The aim is to find the pressure for which HfNiSn (half-Heusler) has a lattice parameter a of 5.883 Å, to within 0.008 Å. Calculations with PET-OMAD-S, carried out in UPET 0.3.1, serve this purpose. Calculations can be performed only at the following settings: 0, 4, 8 and 12 GPa.

The starting point is 0 GPa, which gives 6.043 Å. It is known that pressure usually shortens the lattice parameters. As the value at this stage is too high, the search proceeds to 8 GPa, which gives 5.930 Å.

A linear estimate based on the last two results places the target near 11.3 GPa. The run is therefore made at 12 GPa, the closest available setting, and yields 5.884 Å. With this result the target of 5.883 Å is met within the tolerance, and the search is complete.